Target: a substitution energy of -2.17 eV, within 0.10 eV, among 11 oxygen-doped crystals. Candidates are run one by one with PBE in Quantum ESPRESSO.

The distance to the site's neighbours of each candidate, known from earlier calculations:

```
candidate  crystal structure                     defect  mean distance to neighbours (Å)
BaGa2H2                P-3m1  O-doped, cell of 30 atoms                            1.936
Ca2NCl                 P-3m1  O-doped, cell of 36 atoms                            2.471
Ta6CN2                 P-31m  O-doped, cell of 27 atoms                            2.207
ZrTiN2                P4/mmm  O-doped, cell of 32 atoms                            2.312
Zr3Sn3N8                R-3m  O-doped, cell of 28 atoms                            2.258
GaN                 wurtzite  O-doped, cell of 36 atoms                            2.051
Zr2AlN              P6_3/mmc  O-doped, cell of 32 atoms                            2.302
Si5Ge7N16                 P1  O-doped, cell of 28 atoms                            1.935
TiN                rock salt  O-doped, cell of 32 atoms                            2.226
Si5GeN8                   Pm  O-doped, cell of 28 atoms                            1.881
AsH4F                 P6_3mc  O-doped, cell of 36 atoms                            0.985
```

Earlier results show a pattern for oxygen-doped crystals. Those with a larger distance to the site's neighbours mostly have a lower substitution energy, which guides the next pick.

1. The search starts with O-doped Zr2AlN, which gives -1.18 eV.
2. Too high, so next is O-doped Ca2NCl, with its larger distance to the site's neighbours (2.471 Å). It comes out at -2.60 eV.
3. A straight line through the last two results puts the target at a distance to the site's neighbours of about 2.420 Å. Of those left, O-doped ZrTiN2 comes nearest (2.312 Å) and gives -1.59 eV.

No match found. The expected distance to the site's neighbours runs from 2.312 Å to 2.471 Å, based on the results so far and the search rule. No untried candidate lies in this interval. The nearest result was that of O-doped Ca2NCl, at -2.60 eV.